Calculations with PBE in VASP, done one candidate at a time, are used to find which of 13 films with (101) faces has a work function of 4.40 eV within 0.04 eV. Each candidate's mean nearest-neighbour distance, taken from earlier calculations, is shown in the following table.

| candidate | crystal structure | film | mean nearest-neighbour distance (Å) |
|---|---|---|---|
| YCo2B2(101) | I4/mmm | 6.6 Å | 2.1067 |
| LaMn2Ge2(101) | I4/mmm | 11.4 Å | 2.5615 |
| SrCa(101) | P4/mmm | 13.4 Å | 3.9747 |
| NiAgRu2(101) | – | 8 Å, Ag at the surface | 2.5527 |
| PdPb2(101) | I4/mcm | 11.3 Å | 2.8965 |
| MgZnPd2(101) | – | 9 Å, Mg at the surface | 2.6321 |
| Ta2Si(101) | I4/mcm | 7.9 Å | 2.5854 |
| BaMn2P2(101) | I4/mmm | 10.9 Å | 2.4510 |
| CoSn2(101) | I4/mcm | 10.4 Å | 2.6381 |
| Sc2Co(101) | I4/mcm | 10.5 Å | 2.5711 |
| Ta2Ni(101) | I4/mcm | 7.7 Å | 2.5353 |
| CaCo2As2(101) | I4/mmm | 7.5 Å | 2.4039 |
| Zr2Ni(101) | I4/mcm | 6.1 Å | 2.6183 |

Among films with (101) faces, a larger mean nearest-neighbour distance has mostly gone with a smaller work function in earlier results, and the search uses this to choose.

Starting with BaMn2P2(101) gives 3.83 eV.

Since the result falls short of the target, YCo2B2(101) follows, its mean nearest-neighbour distance being smaller at 2.1067 Å. The result is 4.80 eV.

A straight line through the last two results puts the target at a mean nearest-neighbour distance of about 2.2487 Å. Of the remaining candidates, CaCo2As2(101) comes nearest (2.4039 Å) and gives 4.43 eV.

The search ends here, since this crystal meets the target of 4.40 eV.